# Tuning the density of NiSi (P2_13) by biaxial strain in the (001) plane

The question is at which biaxial strain in the (001) plane the density of NiSi (P2_13) reaches 6.214 g/cm³, to within 0.005 g/cm³. We answer it by calculation with PBE in VASP. We should keep in mind that runs can only be made at the following settings: -1.6, -0.8, 0, +0.8 and +1.6 %.

The first run, at -1.6 %, gives 6.302 g/cm³. The value so far is too high. Since stretching a crystal usually lowers its density, the next setting should lie on the side this indicates, and so we take 0 %, which gives 6.249 g/cm³. The straight line through the two most recent results crosses the target close to +1.06 %. So we run at +0.8 %, the nearest setting, and get 6.217 g/cm³. That lies within the tolerance of the target, so the search ends here.